For H3C4S3N (P2_1/c), we searched for the pressure yielding a density of 1.865 g/cm³ within 0.010 g/cm³, with each run calculated at the HSE06+D3 level in VASP 6.6.1. Runs can be carried out only at 0, 0.5, 1 and 2 GPa, with no intermediate settings.

We began at 0 GPa, which yields 1.716 g/cm³. So far the value is too low. It is known that pressure raises the density, and the search therefore continues with 0.5 GPa, for which we obtain 1.800 g/cm³. According to a linear estimate from the last two runs, the target is reached at about 0.89 GPa. At 1 GPa, the closest available setting, we find 1.871 g/cm³. The value is within the tolerance, which ends the search.